### Search over pressure for a target lattice parameter c of Al6CuRu2 (C2/m)

For Al6CuRu2 (C2/m), the pressure is sought at which the lattice parameter c equals 9.513 Å to within 0.010 Å. The runs were made in CP2K with optB88-vdW. Only the settings 0, 2.5, 5 and 10 GPa are available for the runs.

A first run was made at 0 GPa, giving 9.681 Å. Because pressure usually shortens the lattice parameters, a value that is too high indicates on which side the next setting should lie. The run is therefore made with 5 GPa. It gives 9.519 Å. The value is accepted, since it falls within the tolerance of the target. The search ends after two runs.